**Finding the biaxial strain in the (0001) plane that gives Ga3InTeSe3 (P3m1) its wanted density**

We ask at which biaxial strain in the (0001) plane the density of Ga3InTeSe3 (P3m1) reaches 5.34 g/cm³, within 0.01 g/cm³, and answer this with calculations using PBE+D3(BJ) in GPAW. We restrict the runs to -1.5, -0.75, 0, +0.75 and +1.5 %, and no intermediate settings are computed.

At 0 %, the first calculation yields 5.28 g/cm³. The value so far is too low. Since stretching a crystal usually lowers its density, the search moves to -0.75 %, which gives 5.34 g/cm³. With this result inside the tolerance, the search concludes.